## Searching among crystals that contain ruthenium for a prescribed density of states near the Fermi level

The question here is which of 12 crystals that contain ruthenium has a density of states near the Fermi level of 0.455 states/eV per atom, within 0.030 states/eV per atom. The density of states near the Fermi level is calculated with r2SCAN in VASP 6.6.1, for one candidate at a time.

Earlier calculations provide the mean nearest-neighbour distance for every candidate, as collected below.

| candidate | mean nearest-neighbour distance (Å) |
|---|---|
| La2AlRuO6 (P4/mmm) | 2.0558 |
| NiRuGe4 (R-3m) | 2.4724 |
| MgRu (P4/mmm) | 2.7062 |
| Sr2RuSnO6 (Fm-3m) | 2.1574 |
| Ta2NbRu4W (P4mm) | 2.6980 |
| TaRu6W (P4/mmm) | 2.7049 |
| NbCoIrRu (Pmmm) | 2.6731 |
| Ru5Mo3 (Pmm2) | 2.6790 |
| KLaRu2O6 (P4/mmm) | 2.1170 |
| ZrHf2RuN4 (Pmmm) | 2.2154 |
| Ti2TaRu4Mo (P4/mmm) | 2.6748 |
| TaRu (P4/mmm) | 2.7444 |

The candidates are chosen with a rule drawn from earlier results for crystals that contain ruthenium, in which those with a larger mean nearest-neighbour distance have mostly shown a higher density of states near the Fermi level.

Taking Ta2NbRu4W as the first candidate, we obtain a density of states near the Fermi level of 0.853 states/eV per atom. The value is above the target, and the next candidate is therefore NiRuGe4, whose mean nearest-neighbour distance of 2.4724 Å is smaller. Its result is 0.436 states/eV per atom. With this value inside the tolerance, the crystal in question has been found.